## Matching a target in-plane stress in Si3N4 (P6_3/m) by varying the biaxial strain in the (0001) plane

The biaxial strain in the (0001) plane is sought at which the in-plane stress of Si3N4 (P6_3/m) reaches 3.79 GPa, within 0.90 GPa. This is answered by calculations with PBE+D3 in CP2K 2026.2. The runs are limited to -1.6, -0.8, +0.8 and +1.6 %.

The starting point is +1.6 %. There, 8.41 GPa is found. +0.8 % is chosen next. The reason is that the current value is too high and more stretching needs more tensile stress. The run at +0.8 % gives 4.29 GPa. This lies within the tolerance of the target. The search is finished after two runs.